## YSc2N3 (Immm): finding the pressure that gives the wanted lattice parameter a

At what pressure does the lattice parameter a of YSc2N3 (Immm) reach 3.213 Å, within 0.002 Å? We answer this with PET-OMAD-S calculations in UPET 0.3.1. Only a fixed set of settings can be run: 0, 2, 4, 6 and 8 GPa.

First run: at 0 GPa, we get 3.246 Å. The last value was too high. Since pressure usually shortens the lattice parameters, the right move is toward 2 GPa. The result there is 3.234 Å. Draw a straight line through the last two results. It hits the target near 5.5 GPa. We run at 6 GPa, the closest setting we have, and get 3.213 Å. That is within the tolerance, so the search stops here.